Locating a target density within a set of crystals of two elements

Among 10 crystals of two elements, we searched for one with a density of 12.2 g/cm³, within 0.3 g/cm³, calculating one candidate at a time with SIESTA 5.4.2 at the AM05 level.

The table below gives the known mean atomic mass for all candidates.

| candidate | structure | mean atomic mass (u) |
|---|---|---|
| CdAu | R-3m | 155 |
| ScCd | CsCl type | 79 |
| CoBi | NiAs type | 134 |
| Fe2Pd | Fmmm | 73 |
| CdTe | rock salt | 120 |
| ScCl3 | ReO3 type | 38 |
| InN | rock salt | 64 |
| Al2Cu | P4/mmm | 39 |
| TiS | WC type | 40 |
| CaCu5 | P6/mmm | 60 |

Among crystals of two elements, a higher mean atomic mass has mostly gone with a higher density in earlier results, and the choice of candidates is guided by this.

A first calculation for Fe2Pd gives 9.6 g/cm³.

Since the result falls short of the target, we moved to a higher mean atomic mass and calculated CdTe (120 u), obtaining 7.3 g/cm³.

This result for CdTe goes against the rule of thumb, moving away from the target, and so the mean atomic mass cannot be all that matters. Being too low, this led us to a candidate with a higher mean atomic mass, namely CdAu (155 u), for which the calculation gives 14.2 g/cm³.

On a linear estimate, the target should be met at a mean atomic mass near 145 u. CoBi, with a mean atomic mass of 134 u, is the nearest of the remaining crystals and gives 12.2 g/cm³.

The search therefore ends with this crystal, which is the one that was sought.